Choice of a crystal among crystals that contain lead by maximum zone-centre phonon frequency without LO shift

Of 12 crystals that contain lead, one is sought whose maximum zone-centre phonon frequency without LO shift comes to 300.22 cm⁻¹, within 30.00 cm⁻¹. Each candidate is calculated in turn with PET-OMat-S in UPET. For each candidate, the mean atomic mass is already available:

```
candidate,structure,mean atomic mass (u)
Pb4Se3S,P-6m2,137
ZnNi4Pb,P-6m2,85
SrPbP,P-6m2,109
ZrHfPb2S6,Pmm2,88
ZnPb2SeS2,P-3m1,104
CdFe4PbB4,Cmmm,59
Mg2PbSe3,P-3m1,82
Si2Ge2PbC,P3m1,70
MnPbPF,P4/nmm,78
CdCo4PbB4,Cmmm,60
CdPbTe2,Pmc2_1,144
VAg2PbO4,P-6m2,67
```

The search is guided by a trend seen in earlier results for crystals that contain lead: where the mean atomic mass is higher, the maximum zone-centre phonon frequency without LO shift is mostly lower.

For the first candidate, ZnNi4Pb, the maximum zone-centre phonon frequency without LO shift comes out as 255.42 cm⁻¹. The result is too low. A crystal with a lower mean atomic mass follows, Mg2PbSe3 at 82 u, and gives 293.21 cm⁻¹. Mg2PbSe3 meets the target with 293.21 cm⁻¹, after two runs.